Which of 12 crystals that contain oxygen has a longitudinal speed of sound of 7.46 km/s, within 0.10 km/s? To find out, I calculated the longitudinal speed of sound of the candidates one at a time with PBE in VASP.

Earlier calculations provide the volume per atom for all of the candidates, which I list here.

| candidate | volume per atom (Å³) |
|---|---|
| ZrGeO4 (P4/nbm) | 10.60 |
| Hf2GeSnO8 (Immm) | 11.96 |
| MgSiO3 (R3c) | 8.63 |
| Sr2HfPbO6 (P4/mmm) | 14.88 |
| SiO2 (Pna2_1) | 15.56 |
| Na2TaNbO6 (P4/mmm) | 12.58 |
| KLaHf2O6 (P4/mmm) | 14.02 |
| Li3Al2GaO6 (P31m) | 10.58 |
| Y2ScNbO7 (Cm) | 16.07 |
| Li3NO4 (Pnma) | 9.09 |
| CdMoSnO6 (P312) | 13.31 |
| ScAsO4 (I4_1/amd) | 12.01 |

The search was guided by a trend seen in earlier results for crystals that contain oxygen, namely that a larger volume per atom mostly comes with a lower longitudinal speed of sound.

I began with Y2ScNbO7, whose longitudinal speed of sound came out as 6.22 km/s. That is too low, so I took a crystal with a smaller volume per atom next: KLaHf2O6, with a volume per atom of 14.02 Å³. It gave 6.23 km/s. As the value was too low, I moved to Hf2GeSnO8, whose volume per atom of 11.96 Å³ is smaller. It gave 6.46 km/s. This value is too low. A smaller volume per atom was called for, so I chose Li3Al2GaO6, at 10.58 Å³, which gave 6.85 km/s. Since this falls short of the target, I turned to a crystal with a smaller volume per atom, namely Li3NO4 (9.09 Å³), and obtained 7.52 km/s. This crystal is therefore the one sought, found after five runs.